Which of 9 sheets that contain phosphorus has an ionisation energy of 6.479 eV, to within 0.050 eV? To answer this, the ionisation energy is calculated with PBE+D3(BJ) in GPAW for one candidate at a time. Previous calculations supply the following values of the mean nearest-neighbour distance for the candidates.

| candidate | form | mean nearest-neighbour distance (Å) |
|---|---|---|
| AgSbP2Se6 | 2 layers | 2.328 |
| AsP | 3 layers | 2.308 |
| SiGeP2 | single layer | 2.303 |
| InCuP2Se6 | single layer | 2.316 |
| In2PBr | single layer | 2.664 |
| ZnPTe3 | single layer | 2.493 |
| Bi2PICl2 | single layer | 2.743 |
| SbPO4 | 2 layers | 1.634 |
| ZnPS3 | 3 layers | 2.142 |

Previous results for sheets that contain phosphorus indicate that the ionisation energy is mostly lower where the mean nearest-neighbour distance is larger. This relation informs the selection.

The search begins with AgSbP2Se6, whose ionisation energy is calculated to be 5.433 eV.

The result lies below the target. A candidate with a smaller mean nearest-neighbour distance is therefore selected, namely SbPO4, at 1.634 Å, and its calculation yields 6.481 eV.

After two runs, SbPO4 is found to meet the target, with 6.481 eV.